Finding a target band gap among crystals of four elements

Using PBEsol in Elk, I calculate the band gap of 12 crystals of four elements one by one until one comes to 2.7 eV, within 0.1 eV. For the structures themselves I relied on a prior relaxation with PBE.

The mean atomic mass of each candidate is already known and listed below.

| candidate | structure | mean atomic mass (u) |
|---|---|---|
| Zn3CdSe2S2 | P3m1 | 66 |
| Ba2HfTiO6 | Fm-3m | 60 |
| HgSnAsN | P3m1 | 102 |
| La4InSi4Sn | P4/m | 90 |
| V2MnCoAs2 | R3m | 61 |
| BaSrTi2O6 | Fm-3m | 42 |
| Sr2TiSnO6 | P4/mmm | 44 |
| CdHgTeS | P3m1 | 118 |
| RbKSn2O3 | R-3m | 59 |
| HfTi2WSi4 | Pm | 71 |
| Li2CdSiTe4 | I-4 | 83 |
| Ga3SbAsP | Imm2 | 73 |

For crystals of four elements, a higher mean atomic mass has mostly gone with a smaller band gap in earlier results, and this guides my choice. For Li2CdSiTe4, the first candidate, I get a band gap of 1.6 eV. This is too low, so I take a crystal with a lower mean atomic mass next: Ba2HfTiO6, whose mean atomic mass is 60 u. It gives 2.4 eV. From a linear estimate through the last two results, I expect the target near a mean atomic mass of 51 u. The closest remaining candidate is Sr2TiSnO6, at 44 u. It yields 2.7 eV. It matches the target of 2.7 eV within the tolerance, so this is the crystal I was looking for.